Here we search for the strain along [110] under uniaxial stress that brings the volume per atom of Zr3SiO8 (P-43m) to 10.770 Å³, to within 0.007 Å³. Each trial is a calculation with PET-OMat-S+D3(BJ) in UPET. Only 0, +1.2, +2.4 and +3.6 % are available as settings for the runs, and any answer must be chosen from among them.

We begin with a first run at 0 %, which gives 10.625 Å³. With a value that is too low, we can use what physics tells us to pick the next setting. In this case stretching a crystal usually gives it more volume, which points toward +2.4 %, and that setting gives 10.720 Å³. A straight line through the last two runs reaches the target at about +3.7 %. The nearest setting available is +3.6 %, and it gives 10.770 Å³. That result is close enough to the target, 10.770 Å³, and the search ends after three runs.

The following table sums up each run discussed so far, starting with the earliest.

```
strain (%)  volume per atom (Å³)
0                         10.625
2.4                       10.720
3.6                       10.770
```